Target: a transverse speed of sound of 2.41 km/s, within 0.08 km/s. Candidates: 14 crystals that contain oxygen. Method: SevenNet-0 in SevenNet, one candidate per run. The table lists the volume per atom of each candidate, taken from earlier calculations.

```
candidate     structure  volume per atom (Å³)
Na3LiH8Cl4O4       C2/m                 13.71
Bi2O3             P-3m1                 15.69
BaCaSn2O6        P4/mmm                 14.05
Mg2Zn2SiSnO8       C2/m                 11.17
TaNbRuO6           C2/m                 11.78
MgGeO3              R-3                 10.10
HfIn2GeO7            Cm                 14.52
AlIn2Cu3O6         C2/m                 12.93
Mg2SiSnO6            R3                 10.37
SmYO2F2             R3m                 14.04
KLaSn2O6         P4/mmm                 13.85
ZrHf2SnO8          Pmmm                 12.83
YBiO3             P-3m1                 14.81
NaFe4BiO8           R3m                 12.48
```

The choice follows a trend from earlier results for crystals that contain oxygen: where the volume per atom is larger, the transverse speed of sound is mostly lower.

1. First, BaCaSn2O6: the transverse speed of sound is 3.47 km/s.
2. This is too high, so a crystal with a larger volume per atom is next: Bi2O3, with 15.69 Å³. It gives 1.53 km/s.
3. A straight line gives about 14.95 Å³ for the volume per atom. Among the remaining crystals, YBiO3 (14.81 Å³) is nearest. The result is 2.03 km/s.
4. Below the target, the search moves to a smaller volume per atom and takes HfIn2GeO7 (14.52 Å³). This gives 2.46 km/s.

This is the crystal sought. In total, four runs were made.